Adjusting strain along [100] under uniaxial stress to reach a chosen transverse strain in Mg2ZnO3 (I4/mmm)

Question: at which strain along [100] under uniaxial stress does the transverse strain of Mg2ZnO3 (I4/mmm) reach -0.210 %, within 0.040 %? Calculations with SevenNet-0 in SevenNet are used to find out. Runs can be done only at -1.6, -0.8, +0.8 and +1.6 %.

First run at +1.6 %: -0.401 %. A crystal that is stretched in one direction usually shrinks across it. With the value too low, that points to -0.8 % as the next setting. Result: 0.213 %. A straight line through the last two runs reaches the target at about +0.85 %. The nearest available setting is +0.8 %, which gives -0.201 %. Target reached, and the search ends after three runs.